Among 11 crystals of space group R3m, we looked for one with a mean nearest-neighbour distance of 1.7806 Å, within 0.0300 Å. The mean nearest-neighbour distance was calculated with PBEsol in the unnamed code, candidate by candidate.

The mean atomic mass did not need calculating. It was known for all candidates, as follows.

```json
[
  {"candidate": "TiSnPb2O6", "mean atomic mass (u)": 67.70},
  {"candidate": "Zn5Hg2Te6S", "mean atomic mass (u)": 108.98},
  {"candidate": "ZnHgSeS", "mean atomic mass (u)": 94.25},
  {"candidate": "Zn2Hg3Te4Se", "mean atomic mass (u)": 132.19},
  {"candidate": "Si5Ge2Sn", "mean atomic mass (u)": 50.55},
  {"candidate": "GeSn5C4", "mean atomic mass (u)": 71.42},
  {"candidate": "In4BSb3As2", "mean atomic mass (u)": 98.52},
  {"candidate": "CaBiCN", "mean atomic mass (u)": 68.77},
  {"candidate": "Mg2SeS", "mean atomic mass (u)": 39.91},
  {"candidate": "B5As2PN2", "mean atomic mass (u)": 26.29},
  {"candidate": "Co3Ni3Ru", "mean atomic mass (u)": 64.85}
]
```

The choice followed earlier results for crystals of space group R3m. In these, the mean nearest-neighbour distance was mostly larger where the mean atomic mass was higher.

First came Zn2Hg3Te4Se. Its mean nearest-neighbour distance was 2.6753 Å.

This was too high. We picked Mg2SeS, with a lower mean atomic mass of 39.91 u. The result was 2.4787 Å.

Above the target. A crystal with a lower mean atomic mass was needed. We took B5As2PN2 (26.29 u), which gave 1.7576 Å.

That was within the tolerance, so this crystal was the one sought. No more crystals were tried.